Sought: the pressure at which the lattice parameter c of In2CuAg (Pmm2) reaches 5.1137 Å, within 0.0200 Å. This is answered by calculations with PBEsol in VASP. Runs can be performed at the following settings only: 0, 4, 8 and 16 GPa.

The first run is made at 0 GPa. Result: 5.4875 Å. So far the result is too high. It is known that pressure usually shortens the lattice parameters. The next setting was therefore 4 GPa, which gave 5.3363 Å. The last two runs, joined by a straight line, point to about 9.9 GPa. At 8 GPa, the nearest available, 5.2515 Å is obtained. A linear estimate from the last two runs puts the target near 14.5 GPa. The closest setting available is 16 GPa, which gives 5.1196 Å. The target of 5.1137 Å is met within the tolerance. The search is complete after four runs.